We want the lattice parameter a of AlGa3Sb2N2 (Cm) to come to 11.877 Å, within 0.006 Å, by changing the pressure. Calculations with PBEsol in SIESTA show when it does. Keep in mind that runs can be done at 0, 1.5, 3 and 4.5 GPa and nowhere in between.

We start at 3 GPa and get 11.921 Å. The value is too high. With only one run we cannot yet tell which direction lowers it, so a second run follows at 4.5 GPa: 11.935 Å. That step went the wrong way, so we try 1.5 GPa, on the other side. It gives 11.875 Å. The result is within the tolerance, so no more runs are needed. The search took three runs. For exactly 11.877 Å, interpolation between the runs gives about 1.57 GPa.